Which of 10 crystals that contain sulfur has a bulk modulus of 60.1 GPa, to within 1.0 GPa? We calculate the bulk modulus with Stillinger-Weber in LAMMPS, one candidate at a time. Below is the volume per atom of each candidate, taken from earlier calculations.

```
candidate         volume per atom (Å³)
Cd4Te2SeS (Amm2)                29.933
Zn2HgS3 (P3m1)                  21.483
Zn3Cd3SeS5 (Cm)                 22.774
Zn6CdHgS8 (P3m1)                21.011
Cd3HgSeS3 (Pm)                  25.584
Cd4Te2SeS (Pmm2)                29.920
ZnCd3Te2S2 (Pm)                 27.855
Hg2SeS (R3m)                    26.566
Hg8Te6SeS (Pmm2)                31.748
CdHg2S3 (Cmc2_1)                25.031
```

For crystals that contain sulfur, earlier results suggest that volume per atom and bulk modulus mostly move in opposite directions. A candidate with a larger volume per atom is therefore likely to have a lower bulk modulus, and we choose accordingly. Our first candidate, CdHg2S3, has a bulk modulus of 65.9 GPa. This is too high, so we turn to a crystal with a larger volume per atom: Hg2SeS, whose volume per atom is 26.566 Å³. It gives 59.5 GPa. This crystal meets the requirement, which completes the search.